### Cd2TeS (P-4m2): finding the biaxial strain in the (110) plane that gives the wanted volume per atom

We want the volume per atom of Cd2TeS (P-4m2) to be 31.11 Å³, give or take 0.01 Å³. The setting we change is the biaxial strain in the (110) plane. Each run is a PBE calculation in Quantum ESPRESSO. Pick from 0, +0.5, +1 and +1.5 %. Those are the only settings we can run.

At 0 %, the first run gives 31.01 Å³.

With the value too low, we look to what we know: stretching a crystal usually gives it more volume. This points to +1 %, which gives 31.21 Å³.

Draw a straight line through the last two results. It hits the target near +0.50 %. We run at +0.5 %, the closest setting we have, and get 31.11 Å³.

That is within the tolerance, so the search stops here.

Here are all the runs from above, in the order in which they were done.

| strain (%) | volume per atom (Å³) |
|---|---|
| 0 | 31.01 |
| 1 | 31.21 |
| 0.5 | 31.11 |